## Target volume per atom of TiSiGeO6 (P2) by varying the biaxial strain in the (001) plane

Using LAMMPS 22 Jul 2025 and rigid-ion Morse, we sought the biaxial strain in the (001) plane at which the volume per atom of TiSiGeO6 (P2) comes to 16.34 Å³, with a tolerance of 0.02 Å³. Runs are available only at -3, -2, -1 and 0 %.

The run at 0 % comes first and gives 16.62 Å³. The value so far is too high. Since stretching a crystal usually gives it more volume, the next setting is -2 %, which gives 16.34 Å³. The result is within tolerance, which ends the search after two runs.